A volume per atom of 24.7 Å³, within 0.7 Å³, is the target of this search among 11 crystals that contain germanium. For each candidate, the volume per atom is obtained from a separate PBE+D3 calculation in CP2K.

The mean atomic mass of each candidate is already known and is listed in the following table.

```
candidate	structure	mean atomic mass (u)
HgGeO3	R32	64
SnGeSiC	Pmm2	58
Ge2Sn	Imm2	88
Ge9Sn	Imm2	77
Si3GeO8	P2/m	24
SiGe2SnO8	Pmmm	35
Ca2InGe	Fmmm	67
Cs2GeSnBr3Cl3	Pmmm	80
GeO2	Fddd	35
Ge2CO2	I-4m2	38
ZnGeN2	R3m	42
```

Candidates are selected using a trend found in earlier results for crystals that contain germanium: those with a higher mean atomic mass mostly have a larger volume per atom.

For Si3GeO8, the first candidate, the calculated volume per atom is 8.4 Å³. The last result falls short of the target. A candidate with a higher mean atomic mass is therefore calculated: HgGeO3 (64 u), which yields 12.3 Å³. This result is below the target, so a crystal with a higher mean atomic mass is taken next: Ge2Sn, whose mean atomic mass is 88 u. It gives 27.9 Å³. From the last two results, a linear estimate points to a mean atomic mass of roughly 83 u. Among those left, Cs2GeSnBr3Cl3 is closest with 80 u. It returns 34.9 Å³. The result for Cs2GeSnBr3Cl3 moved away from the target, contrary to the rule of thumb, which shows that the mean atomic mass is not the only factor. The search is continued. A lower mean atomic mass is sought in the next candidate because the last result lies above the target. This leads to Ca2InGe, with 67 u, which gives 25.3 Å³. With this result inside the tolerance, the crystal is identified as the one sought, after five runs.